## Search among sheets that contain bromine for a target ionisation energy

A search was made among 10 sheets that contain bromine for an ionisation energy of 5.4 eV, within 0.1 eV, with each candidate calculated in turn using LDA in GPAW 26.7.0. Values of the band gap for each candidate were available from earlier calculations and are listed in the following table.

\begin{tabular}{lrr}
\hline
candidate & form & band gap (eV) \\
\hline
ZrBr2 & single layer & 0.590 \\
Mg4I3Br5 & single layer & 3.828 \\
HfBr2 & single layer & 0.764 \\
MgBr2 & single layer & 4.803 \\
CdBr2 & parallel, Br over a deeper Br & 2.972 \\
CuBr & single layer & 1.607 \\
TiBr2 & single layer & 0.303 \\
PbBr2 & single layer & 2.562 \\
GaSBr & single layer & 1.281 \\
ZnCd3Br8 & single layer & 3.301 \\
\hline
\end{tabular}

Among sheets that contain bromine, a larger band gap had been found mostly to go with a higher ionisation energy in earlier results. The search made use of this trend.

For HfBr2, the first candidate, the calculated ionisation energy was 4.4 eV. As the value fell short of the target, the next candidate was CuBr, whose band gap was larger at 1.607 eV. The result was 5.4 eV. The search concluded with CuBr, whose value of 5.4 eV met the target.